This section describes a search among 11 point defects in crystals that contain nitrogen for one whose change in volume per atom equals 3.16 %, within 0.40 %. Each candidate is calculated individually with PET-OMAD-S in UPET.

The distance to the site's neighbours of each candidate is known from earlier calculations and is listed below.

```
candidate,crystal structure,defect,mean distance to neighbours (Å)
V3GeN,Cmcm,"B-doped, cell of 30 atoms",2.044
AlGa4P2N3,R3m,16.7% Si,2.419
Ti4C3N,Pm-3m,"Cl-doped, cell of 32 atoms",2.340
TaNbCN,P3m1,25% P,2.353
TiTaCN,R3m,"Bi-doped, cell of 52 atoms",2.324
ScInN2,P2/m,"C-doped, cell of 24 atoms",2.274
Hf4N3,R3m,16.7% B,2.319
HfSi2N4,Imma,25% Sb,2.107
Y3Sc2InN6,P2/m,"Sr-doped, cell of 24 atoms",2.519
ZrN,NiAs type,25% P,2.600
Hf2Ti2C3N,R3m,8.33% B,2.258
```

The selection of candidates is guided by earlier results for point defects in crystals that contain nitrogen, in which a larger distance to the site's neighbours mostly goes with a larger change in volume per atom.

1. The search begins with Hf2Ti2C3N with 8.33% B. Its change in volume per atom is calculated to be 0.73 %.
2. Since the result falls short of the target, the next candidate should have a larger distance to the site's neighbours. TaNbCN with 25% P, at 2.353 Å, is selected and yields 5.89 %.
3. The straight line through the two latest results reaches the target at a distance to the site's neighbours near 2.303 Å. Hf4N3 with 16.7% B, whose distance to the site's neighbours of 2.319 Å is the closest among those left, gives 2.92 %.

With this result the search is complete after three runs. The crystal matches 3.16 % within the tolerance.